**Crystals of space group P-4m2 screened for a given elastic constant C12**

This page records a search among 14 crystals of space group P-4m2 for an elastic constant C12 of 121.3 GPa, within 0.5 GPa. Each candidate is calculated in turn with r2SCAN in VASP 6.6.1. From earlier calculations, the following values of formation energy are available for the candidates:

```
candidate,formation energy (eV/atom)
In2SbP,-0.25
Ge3Sn,0.05
AlGaIn2As4,-0.45
Si3Pb,0.28
AlGaIn2Sb4,-0.23
TlCuO2,-0.57
In2BiP,-0.14
SiGe2Sn,0.07
HgCdSe2,-0.49
In2AsP,-0.38
In3CuP2Te2,-0.36
Al3CuAs2Te2,-0.51
In3AgP2Te2,-0.35
SiGe2Pb,0.20
```

Previous calculations on crystals of space group P-4m2 mostly show a lower elastic constant C12 for those with a higher formation energy. The search was guided accordingly. The search is started with In2AsP. Its elastic constant C12 is found to be 27.1 GPa. The value lies below the target, and a candidate with a lower formation energy is taken: TlCuO2 (-0.57 eV/atom), which gives 121.4 GPa. This crystal matches the target of 121.3 GPa within the tolerance and is taken as the result of the search.